At which biaxial strain in the (0001) plane does the density of ScMn6Si3Sn3 (P-6m2) reach 7.179 g/cm³, within 0.020 g/cm³? Calculations with PBEsol in VASP answer this. Runs are available only at -1.2, 0, +1.2 and +2.4 %.

The first run, at 0 %, gives 7.061 g/cm³. So far the value was too low. The next setting, -1.2 %, lies on the side indicated by the fact that stretching a crystal usually lowers its density. Its result was 7.176 g/cm³. This meets the target of 7.179 g/cm³ within the tolerance, and the search stops after two runs.